The aim is to find the pressure at which the mean nearest-neighbour distance of Ge2SnAs (Pmm2) equals 2.69 Å to within 0.01 Å. I use PBEsol calculations carried out with VASP. I could only run calculations at 0, 2, 4 and 8 GPa, so the answer is restricted to these settings.

I begin at 0 GPa, where I find 2.76 Å.

At this point my result was too high. It is known that pressure usually brings the atoms closer together, so the next setting I chose was 2 GPa, and it yielded 2.73 Å.

The last two runs, joined by a straight line, put the target at roughly 4.7 GPa. At 4 GPa, the nearest available setting, I find 2.72 Å.

A straight line through the last two runs reaches the target at about 10.0 GPa. The nearest available setting is 8 GPa, which gives 2.68 Å.

The result agrees with 2.69 Å within the tolerance, which concluded the search. In total I made four runs.